Screening crystals that contain indium by band gap

Among 9 crystals that contain indium, find one with a band gap of 2.068 eV to within 0.100 eV. Each candidate needs its own PBE0@PBE calculation in GPAW. The structures were relaxed beforehand with PBEsol. For each candidate we already have the mean atomic mass:

<table>
<tr><th>candidate</th><th>structure</th><th>mean atomic mass (u)</th></tr>
<tr><td>InTlS2</td><td>P6_3/mmc</td><td>95.8</td></tr>
<tr><td>Zn2Al3InO8</td><td>R-3m</td><td>32.5</td></tr>
<tr><td>Ga3InP4</td><td>Cm</td><td>56.0</td></tr>
<tr><td>InAlN2</td><td>R-3m</td><td>42.5</td></tr>
<tr><td>In2BAsP2</td><td>Imm2</td><td>62.9</td></tr>
<tr><td>GaIn2N3</td><td>Cm</td><td>56.9</td></tr>
<tr><td>YInN2</td><td>R-3m</td><td>57.9</td></tr>
<tr><td>LiIn2AgTe4</td><td>I-4</td><td>106.9</td></tr>
<tr><td>AlInO3</td><td>R3</td><td>38.0</td></tr>
</table>

We use a rule from earlier results for crystals that contain indium. A higher mean atomic mass usually comes with a smaller band gap. This guides the choice.

Our first choice is YInN2. The calculation gives 3.432 eV.

This is above the target. Next comes InTlS2, whose mean atomic mass is higher: 95.8 u. It gives 1.373 eV.

That is too low. So we pick a crystal with a lower mean atomic mass: In2BAsP2, whose mean atomic mass is 62.9 u. It gives 1.580 eV.

After three runs, the search stops without finding the crystal. The results and the guiding rule point to a mean atomic mass between 57.9 u and 62.9 u. No candidate left untried lies in that interval. The nearest was In2BAsP2, with 1.580 eV.